Here 12 crystals of space group P3m1 that contain bismuth are searched for a shear modulus of 20.43 GPa, within 0.60 GPa, with one candidate at a time calculated by PET-OMat-S+D3(BJ) in UPET.

Listed below is the formation energy of each candidate, taken from earlier calculations.

| candidate | formation energy (eV/atom) |
|---|---|
| BiSbSe2 | -0.2946 |
| Ga5InBi3As3 | -0.0168 |
| BiSbS2 | -0.3493 |
| Bi3Te2Se | -0.2211 |
| Bi6TeSe5 | -0.2993 |
| LuCuBiI | -0.1837 |
| CaMg2BiAs | -0.6950 |
| CaMg2BiP | -0.6931 |
| Be2BiI | 0.2813 |
| NaLi5Bi2 | -0.5030 |
| Bi5SbTe7Se2 | -0.2444 |
| Bi2TeSe | -0.2516 |

Earlier results for crystals of space group P3m1 that contain bismuth show that those with a higher formation energy mostly have a lower shear modulus, which guides the choice among these candidates.

1. The first candidate is Bi3Te2Se, and its shear modulus comes out as 16.09 GPa.
2. The value falls short, so the choice falls on a lower formation energy: BiSbS2 (-0.3493 eV/atom) yields 18.95 GPa.
3. Taking a straight line through the last two results, a formation energy of about -0.4156 eV/atom should meet the target. This makes NaLi5Bi2, at -0.5030 eV/atom, the next choice, and it gives 20.72 GPa.

So NaLi5Bi2, with 20.72 GPa, is the crystal sought, found after three runs.